Aim: find which of 13 crystals of four elements reaches an effective hole mass of 1.32 mₑ, give or take 0.06 mₑ. Method r2SCAN, program unnamed, one crystal at a time. Earlier calculations give the following band gap for the candidates:

```
candidate            band gap (eV)
CaCdSn2P4 (I-4)                1.1
InBSbP (R3m)                   0.7
HfTiPb2N4 (Pmc2_1)             2.3
TaNb3Ga4O16 (I-42m)            2.2
AlGa2InO6 (P-3m1)              2.9
LaYAl2O6 (P4/mmm)              3.7
Zr2WMoO10 (Cm)                 1.2
Y2ScIn3N6 (Pm)                 1.2
Ca2GaAgSe4 (I-42m)             1.7
Y3ZnTlP4 (P-43m)               1.2
Sc3Ga2InN6 (Cm)                1.7
Al5As2P2N (R3m)                0.4
V4Fe4Bi3As (P-43m)             0.5
```

Among crystals of four elements, a larger band gap has mostly gone with a larger effective hole mass in earlier results, so I let the band gap guide my choice.

The first crystal I calculate is AlGa2InO6, with an effective hole mass of 1.75 mₑ. Above target, so I go to TaNb3Ga4O16, with a smaller band gap of 2.2 eV, and get 1.28 mₑ. This crystal meets the target of 1.32 mₑ, and the search is over.